To identify which of 14 elemental crystals had a bulk modulus of 351 GPa within 10 GPa, the candidates were calculated individually with LDA in the unnamed code.

Earlier calculations had already provided the volume per atom for each candidate, as shown below.

```
candidate  structure  volume per atom (Å³)
Sr               bcc                 47.83
Cu          P6_3/mmc                 10.87
Ga              Cmcm                 17.34
Fe          P6_3/mmc                  9.60
Ge               R-3                 20.04
Ti               bcc                 15.85
As              Cmce                 21.02
Ge          P6_3/mmc                 22.16
Rh          P6_3/mmc                 13.24
Co          P6_3/mmc                  9.63
Ni          P6_3/mmc                 10.04
Si              Fmmm                 14.77
Hf            P6/mmm                 20.63
Si          P6_3/mmc                 19.68
```

In earlier results for elemental crystals, crystals whose volume per atom was larger mostly had a lower bulk modulus. Candidates were chosen with this in mind.

Cu was calculated first, and its bulk modulus was found to be 189 GPa.

As the value fell short of the target, the next candidate was Fe, whose volume per atom was smaller at 9.60 Å³. The result was 350 GPa.

This crystal matched the target of 351 GPa, and the search ended after two runs.